Target for Ba2SnO4 (I4/mmm): a c-axis lattice thermal conductivity at 300 K of 5.6 W/(m K), within 0.1 W/(m K). I vary the pressure and calculate each setting with PET-MAD-S 1.6 in UPET. I can only run the calculations at 0, 1.5, 3 and 4.5 GPa.

Starting point: 0 GPa, giving 5.0 W/(m K).

My first run was at one end of the range of settings, and its value came out too low. That leaves only settings on one side, so I ran 1.5 GPa next. It gives 5.6 W/(m K). The result matches the target of 5.6 W/(m K) closely enough, so I end the search.